We searched 11 films that contain indium for one with a surface energy of 0.436 J/m², within 0.040 J/m², calculating the surface energy of each candidate in turn with PET-OMAD-S in UPET.

Earlier calculations had given the mean nearest-neighbour distance for every candidate. The values were as follows.

| candidate | crystal structure | film | mean nearest-neighbour distance (Å) |
|---|---|---|---|
| GaInN2(110) | I-42d | 3.4 Å | 1.890 |
| Ga2In3AsP4(11-20) | R3m | 6.2 Å | 2.428 |
| Al3InBAs5(11-20) | R3m | 7.9 Å | 2.346 |
| Ga4InP5(100) | Imm2 | 5.9 Å | 2.351 |
| AlGa2In3As3P3(010) | Cm | 18.3 Å | 2.446 |
| AlInBiAs(11-20) | R3m | 20.1 Å | 2.572 |
| InTe(001) | rock salt | 6.3 Å | 2.962 |
| AlGaInSb2P(110) | C222_1 | 17.2 Å | 2.556 |
| ScAl3In2N6(10-10) | P31m | 4.9 Å | 1.894 |
| Ga2In3As2P3(100) | Imm2 | 6.2 Å | 2.473 |
| InCd(110) | P4/nmm | 8.9 Å | 3.095 |

The choice of the next candidate followed earlier results for films that contain indium, in which a larger mean nearest-neighbour distance was mostly accompanied by a lower surface energy. The first candidate was Al3InBAs5(11-20), whose surface energy came out at 0.529 J/m². The result was above the target, and we moved to a larger mean nearest-neighbour distance with Ga2In3AsP4(11-20) (2.428 Å), which gave 0.689 J/m². With Ga2In3AsP4(11-20), the result moved away from the target although the rule of thumb suggested otherwise, so the mean nearest-neighbour distance was not the only factor at work. The search continued. Since the value was too high, the next candidate had a larger mean nearest-neighbour distance. This was AlInBiAs(11-20), with a mean nearest-neighbour distance of 2.572 Å, and it gave 0.436 J/m². This was the crystal we had been looking for, and the search ended there.